The following question is considered: at which biaxial strain in the (111) plane is a Young's modulus of 131.4 GPa obtained for GaP (zinc blende), within 0.7 GPa? It is answered by calculations with PBEsol in Quantum ESPRESSO 7.5. The settings open to calculation are restricted to -1.5, 0, +1.5 and +3 %.

At +3 %, the first run yields 121.6 GPa. The first run was made at the outermost setting available, and the value it gave lies below the target. Only settings on one side therefore remain, and the next run is made at +1.5 %, which gives 127.1 GPa.

A straight line through the last two runs reaches the target at about +0.3 %. The nearest available setting is 0 %, which gives 131.7 GPa. With this result the target of 131.4 GPa is reached within the tolerance, and the search is ended.